Using PBEsol in VASP, we determine the biaxial strain in the (001) plane at which Cu2AgAu (Pmm2) attains a density of 12.509 g/cm³, to within 0.010 g/cm³. We compute this quantity only at -1, -0.5, 0, +0.5 and +1 %.

The search begins at 0 %, which yields 12.488 g/cm³.

Because stretching a crystal usually lowers its density and the present value is too low, we choose -0.5 % as the next setting. It gives 12.545 g/cm³.

The neighbouring settings -0.5 % and 0 % bracket the target of 12.509 g/cm³, yet both results lie outside the tolerance. Setting 0 % comes closest at 12.488 g/cm³. Linear interpolation between the two places the target near -0.18 %.